### Biaxial strain in the (0001) plane required for a target in-plane stress in VInTe3 (P3m1)

Search over biaxial strain in the (0001) plane for VInTe3 (P3m1). Goal: in-plane stress 1.40 GPa ± 0.20 GPa. Each run uses PBE+D3(BJ) in GPAW. Runs are available only at -2, -1, +1 and +2 %.

The search begins at −1 %, with a result of −0.77 GPa. Current result: too low. Because more stretching needs more tensile stress, the search moves to +2 %. Result: 1.41 GPa. This meets the target of 1.40 GPa within tolerance, so no further runs are needed. The interpolated setting for exactly 1.40 GPa is about +1.99 %.